Which of 14 crystals of three elements has a mean nearest-neighbour distance of 2.397 Å, within 0.040 Å? The mean nearest-neighbour distance is calculated for one candidate at a time, with r2SCAN in VASP. The following table gives the known mean atomic mass of every candidate.

\begin{tabular}{lr}
\hline
candidate & mean atomic mass (u) \\
\hline
KAuCl4 (P2\_1/c) & 62.98 \\
GaNi5P (P4/mmm) & 56.31 \\
KHO (R3m) & 18.70 \\
Zn3Al2S6 (R3) & 40.22 \\
NbVO5 (Cc) & 31.98 \\
AgHF2 (R-3m) & 36.72 \\
NaAgO (P4/nmm) & 48.95 \\
LiBiSe3 (R-3c) & 90.57 \\
Li3SbO4 (P-43n) & 25.82 \\
Cr3Mo3Si2 (R32) & 62.50 \\
Al3InS6 (Cm) & 38.81 \\
PbTiO3 (I4/m) & 60.61 \\
Mg3ZnO4 (Pmmm) & 25.29 \\
Ta2PdO6 (P4\_2/mnm) & 62.70 \\
\hline
\end{tabular}

The choice is guided by earlier results for crystals of three elements, which show that those with a higher mean atomic mass mostly have a larger mean nearest-neighbour distance.

Starting with GaNi5P, the mean nearest-neighbour distance is found to be 2.301 Å. Too low. We move to a higher mean atomic mass and take Cr3Mo3Si2, whose mean atomic mass is 62.50 u. The result is 2.408 Å. Since this is within the tolerance, this crystal is the one that was looked for.